Which of the films with (11-20) faces comes closest to the wanted maximum atomic spin moment

This search runs through 9 films with (11-20) faces to find a maximum atomic spin moment of 2.1 μB, allowing 0.1 μB. Calculations with PBEsol in GPAW are done for one crystal at a time.

For each candidate, the mean nearest-neighbour distance is already available from previous calculations.

| candidate | crystal structure | film | mean nearest-neighbour distance (Å) |
|---|---|---|---|
| CoPd(11-20) | WC type | 7.9 Å | 2.4296 |
| Al2CoCu3(11-20) | R-3m | 5.8 Å | 2.3343 |
| SrMn2As2(11-20) | P-3m1 | 4.0 Å | 2.4798 |
| MnHgTeSe(11-20) | P3m1 | 6.6 Å | 2.5393 |
| FePdSi4(11-20) | R-3m | 3.8 Å | 2.3144 |
| CrCuS2(11-20) | R3m | 6.9 Å | 2.2335 |
| FeNiAs2(11-20) | – | 7 Å, Fe at the surface | 2.3471 |
| AlCoRh(11-20) | P3m1 | 5.4 Å | 2.4224 |
| MnCdTe2(11-20) | P-3m1 | 6.2 Å | 2.7158 |

In earlier results for films with (11-20) faces, the mean nearest-neighbour distance and the maximum atomic spin moment mostly rise together: a larger mean nearest-neighbour distance comes with a larger maximum atomic spin moment. The search uses this.

For the first candidate, FeNiAs2(11-20), the calculated maximum atomic spin moment is 1.5 μB. The result falls short of the target. The next candidate should have a larger mean nearest-neighbour distance, and CoPd(11-20), at 2.4296 Å, is chosen. It yields 2.0 μB. This crystal is the one sought, and the search ends.